### Locating a target volume per atom within a set of crystals of space group P-3m1

Among 11 crystals of space group P-3m1, we searched for one with a volume per atom of 16.440 Å³, within 0.600 Å³, calculating one candidate at a time with SIESTA 5.4.2 at the AM05 level. For every candidate, the mean atomic mass was available beforehand and is given below.

```
candidate  mean atomic mass (u)
SrMg2Sb2                  75.95
SrZn2Sb2                  92.38
GeSn2Te3                 115.47
CaAl2Ge2                  47.86
CaMg2Sb2                  66.44
LiCu3Sn2                  72.50
W2MoSe9                   97.86
SrAl2Si2                  39.55
BaCd2Sb2                 121.13
BaMg2Sb2                  85.89
CrMoN2                    43.99
```

For crystals of space group P-3m1, earlier results indicate that the volume per atom is mostly larger where the mean atomic mass is higher. We use this to guide the choice.

A first calculation for BaMg2Sb2 gives 31.993 Å³.

With the result above the target, we turned to CrMoN2, whose mean atomic mass of 43.99 u is lower, and found 8.867 Å³.

On a linear estimate from the two most recent results, the target corresponds to a mean atomic mass near 57.71 u. The closest remaining candidate is CaMg2Sb2, at 66.44 u. Its result is 28.244 Å³.

On a linear estimate, the target should be met at a mean atomic mass near 52.76 u. CaAl2Ge2, with a mean atomic mass of 47.86 u, is the nearest of the remaining crystals and gives 21.268 Å³.

The search therefore concludes without finding a suitable crystal. According to the guiding rule and the values obtained so far, the mean atomic mass of the wanted crystal should lie between 43.99 u and 47.86 u, but every untried candidate lies outside this window. The nearest value, 21.268 Å³, was found for CaAl2Ge2.